Here is how I looked for the biaxial strain in the (0001) plane that brings the in-plane stress of In6Sb2As3P (P3m1) to 2.2 GPa, within 0.2 GPa. All runs used r2SCAN in the unnamed code. Only -2.4, -1.2, +1.2 and +2.4 % are available as settings for these runs.

First I tried +1.2 % and got 1.1 GPa. With the current value too low, and given that more stretching needs more tensile stress, the sensible next step was +2.4 %. It produced 2.1 GPa. This lands close enough to the target of 2.2 GPa, and the search ended after two runs.